### Looking among indium-doped crystals for one with a given substitution energy

To find a crystal among 11 indium-doped crystals with a substitution energy of 0.40 eV (within 0.10 eV), I calculated candidates one at a time using PBE in the unnamed plane-wave code. Here is the distance to the site's neighbours for each candidate, taken from earlier calculations:

```
candidate   crystal structure                      defect  mean distance to neighbours (Å)
Ti3VSi2Ge2               Pmmm  In-doped, cell of 32 atoms                           2.8398
SrSnB2O6                  R-3  In-doped, cell of 40 atoms                           2.1753
Cd2Hg2SeS3                R3m  In-doped, cell of 32 atoms                           2.5828
Si4GeSnC4                  Cm  In-doped, cell of 30 atoms                           2.2048
CdHgTeSe                 P3m1  In-doped, cell of 36 atoms                           2.7919
MgZn2O3                  P3m1  In-doped, cell of 36 atoms                           2.1131
ZnSnAs2                 P-4m2  In-doped, cell of 32 atoms                           2.6682
TiMoN2               P6_3/mmc  In-doped, cell of 32 atoms                           2.2932
NiPdSi2                Pmn2_1  In-doped, cell of 32 atoms                           2.6871
BeCdSn2P4                 I-4  In-doped, cell of 32 atoms                           2.5590
WSi2                   P6_222  In-doped, cell of 27 atoms                           2.7304
```

To pick the next candidate, it helps that earlier results for indium-doped crystals show the substitution energy mostly falling as the distance to the site's neighbours rises: a larger distance to the site's neighbours tends to mean a lower substitution energy.

For In-doped SrSnB2O6, the first candidate, the calculation gives 2.12 eV. To bring the value down, In-doped BeCdSn2P4 is next, as its distance to the site's neighbours is larger (2.5590 Å). The result is 0.35 eV. With that, the search is over, since this crystal meets the target within tolerance.